## Finding the biaxial strain in its plane at which Zr4Se7S (single layer) has the ionisation energy we want

The goal is an ionisation energy of 5.92 eV for Zr4Se7S (single layer), within 0.02 eV. We look for the biaxial strain in its plane that gives it. The runs use r2SCAN in the unnamed plane-wave code. Nothing between the listed points is computed. The available settings are -1.5, 0, +1.5 and +3 %.

The first run is at +1.5 %. It gives 6.18 eV.

We are above the target. To learn which way to move, we run at −1.5 %. The result is 5.92 eV.

This is close enough to 5.92 eV. We are done, after two runs.